## Screening crystals of space group I4/mmm for a target density

16 crystals of space group I4/mmm are candidates. Goal: density 6.3 g/cm³ within 0.3 g/cm³. The density of each is computed in turn with PET-OMat-S in UPET. For each candidate the mean atomic mass is known in advance:

| candidate | mean atomic mass (u) |
|---|---|
| Mn2Ni | 56.2 |
| AlAu2 | 140.3 |
| BaMnBiSb | 130.8 |
| Ge5Te4S | 90.6 |
| Al4NiRu | 44.6 |
| Co4Pt5 | 134.6 |
| TiZn2 | 59.5 |
| Ag | 107.9 |
| LiHf2 | 121.3 |
| Ti2VN3 | 31.4 |
| CeIr2Si2 | 116.1 |
| TiGa3 | 64.3 |
| Al2Ru | 51.7 |
| LaOs2Si2 | 115.1 |
| MnGaNi2 | 60.5 |
| InNi4Sn2Sb | 88.6 |

The choice relies on earlier results for crystals of space group I4/mmm: where the mean atomic mass is higher, the density is mostly higher. Starting with CeIr2Si2, the calculation gives 11.3 g/cm³. Too high. Next is TiZn2, with the lower mean atomic mass of 59.5 u, giving 6.5 g/cm³. With a target of 6.3 g/cm³, this crystal meets the criterion, and no further crystals are needed.